**Minimum direct gap among crystals of space group C2/m**

Goal: among 15 crystals of space group C2/m, find one with a minimum direct gap of 0.6 eV, within 0.1 eV. Minimum direct gap is calculated one candidate at a time with r2SCAN+D3(BJ) in the unnamed code. Mean nearest-neighbour distance of the candidates, from earlier calculations:

```
candidate,mean nearest-neighbour distance (Å)
CaMgH4O4,1.21
HfSn2Se2S4,2.59
SbS2,2.32
Sc4In3N7,2.24
Ba3MoO6,2.14
NbBr3O,2.34
Sn3Se4S2,2.63
Li2Nb4O11,1.83
Sb2S3,2.48
SbSe2,2.52
Sc2O3,2.03
MgCdH4O4,1.21
Bi4Sb2Te9,3.05
MgZnH4O4,1.19
Sc4AlGaN6,2.13
```

The choice follows a trend seen before in crystals of space group C2/m. A larger mean nearest-neighbour distance there mostly means a smaller minimum direct gap.

Li2Nb4O11 is run first and gives 3.2 eV. Result too high. Next candidate Sn3Se4S2, mean nearest-neighbour distance 2.63 Å, larger than before. Result 1.4 eV. A straight line through the last two results puts the target at a mean nearest-neighbour distance of about 2.99 Å. Closest remaining: Bi4Sb2Te9 (3.05 Å), giving 0.6 eV. This crystal is the one the search was looking for.